## Selecting one of the films that contain lithium by its work function

This experiment searches 10 films that contain lithium for a work function of 4.64 eV, with a tolerance of 0.04 eV. The work function of each candidate is obtained separately with PBE in VASP 6.6.1.

Earlier calculations give the following values of mean nearest-neighbour distance for the candidates.

<table>
<tr><th>candidate</th><th>crystal structure</th><th>film</th><th>mean nearest-neighbour distance (Å)</th></tr>
<tr><td>LiCu3(100)</td><td>I4/mmm</td><td>9.1 Å</td><td>2.50</td></tr>
<tr><td>LiFeO2(001)</td><td>I4_1/amd</td><td>6.3 Å</td><td>2.02</td></tr>
<tr><td>LiAl3(100)</td><td>I4/mmm</td><td>8.1 Å</td><td>2.78</td></tr>
<tr><td>LiFe2AgAs2(100)</td><td>–</td><td>8 Å, Ag at the surface</td><td>2.44</td></tr>
<tr><td>LiPt2Sn(10-10)</td><td>P6_3/mmc</td><td>7.8 Å</td><td>2.67</td></tr>
<tr><td>LiInO(110)</td><td>–</td><td>9 Å, In at the surface</td><td>2.12</td></tr>
<tr><td>Li3Y2Ag5(110)</td><td>–</td><td>11 Å, Y at the surface</td><td>2.75</td></tr>
<tr><td>LiNiO2(001)</td><td>I4_1/amd</td><td>8.3 Å</td><td>1.93</td></tr>
<tr><td>Li2Ag5(100)</td><td>C2/m</td><td>9.6 Å</td><td>2.77</td></tr>
<tr><td>LiGaNi2P2(100)</td><td>–</td><td>8 Å, Ga at the surface</td><td>2.36</td></tr>
</table>

The choice is guided by earlier results for films that contain lithium: in most of them, a larger mean nearest-neighbour distance is accompanied by a smaller work function.

The search starts with LiNiO2(001), which gives 4.90 eV. The result exceeds the target. The next candidate therefore has a larger mean nearest-neighbour distance: LiFeO2(001) (2.02 Å), which gives 4.63 eV. This crystal meets the target of 4.64 eV, which concludes the search after two runs.